A wanted minimum optical phonon frequency among crystals that contain gold: search notes

Target: a minimum optical phonon frequency of 21.16 cm⁻¹ (tolerance 2.00 cm⁻¹) among 12 crystals that contain gold. I run PET-OMat-S in UPET on one candidate after another.

From earlier calculations I already have the bulk modulus of each candidate:

```
candidate     structure  bulk modulus (GPa)
AlIn4AuAs5P          Cm                  55
LaMgAlAu          F-43m                  60
CuAu2Sn3             Cm                  75
AuPtSn2           P-3m1                  91
CuAu2Pt3Sn6       P-3m1                  91
Au3Pd3Sn2            Pm                 119
Al2AuPd         Heusler                 140
CuAu3        Cu3Au type                 138
InCuAu2Sn2         Immm                  74
InAuSb2            P3m1                  43
In3CuAu2Sn6       P-3m1                  31
FeAu3        Cu3Au type                 131
```

I go by a trend from earlier results for crystals that contain gold: the ones with a higher bulk modulus mostly also have a higher minimum optical phonon frequency.

For LaMgAlAu, the first candidate, the minimum optical phonon frequency is 70.82 cm⁻¹. Above target, so I go to In3CuAu2Sn6, with a lower bulk modulus of 31 GPa, and get 21.01 cm⁻¹. It matches 21.16 cm⁻¹ within the tolerance, so this is the crystal I wanted.